The task is to find the share of F replaced by Cl at which AgF (rock salt) has a lattice parameter a of 3.9298 Å, to within 0.0200 Å. Each run uses PET-MAD-S 1.6 in UPET. Runs can only be done at 0, 33.3, 66.7 and 100 %. Nothing in between is available.

We start at 0 % and obtain 3.4834 Å. Run 1 was at an end of the available range. The value was too low. The search continues on the one remaining side. Setting 66.7 % gives 3.8741 Å.

The target is still ahead in the same direction. At 100 %, the result is 3.9310 Å. That is close enough to the target of 3.9298 Å, so the search stops here after three runs.